Among 11 crystals of space group P3m1, I looked for one with an elastic constant C44 of 33.4 GPa, within 2.0 GPa, calculating one at a time with GFN1-xTB in tblite 0.8.0. I have listed the mean nearest-neighbour distance for every candidate below, as known from earlier calculations.

| candidate | mean nearest-neighbour distance (Å) |
|---|---|
| Si5GeSn2 | 2.4822 |
| Al2GaP3 | 2.4082 |
| Si4SnC5 | 1.9336 |
| NbWMo2S8 | 2.4368 |
| Al2GaIn3P6 | 2.4710 |
| Ga5BAs6 | 2.3825 |
| HfV5CN5 | 2.0193 |
| Al2Ga6As7P | 2.4555 |
| Ge5PbC6 | 2.0053 |
| GaAl3As4 | 2.4256 |
| Al3In3AsP5 | 2.4593 |

For crystals of space group P3m1, previous results suggest that the mean nearest-neighbour distance and the elastic constant C44 mostly move in opposite directions. Candidates with a larger mean nearest-neighbour distance should therefore have a lower elastic constant C44, and I chose on that basis. I started with Al2GaIn3P6, which gave 26.8 GPa. The value was below the target. Going to a smaller mean nearest-neighbour distance meant GaAl3As4, at 2.4256 Å, which gave 23.2 GPa. Against the rule of thumb, GaAl3As4 took the result further from the target, which shows that the mean nearest-neighbour distance isn't all that matters. To bring the value up, I chose Al2GaP3, with a smaller mean nearest-neighbour distance of 2.4082 Å, and it gave 32.2 GPa. Since this is within the tolerance, this crystal is the answer, found after three runs.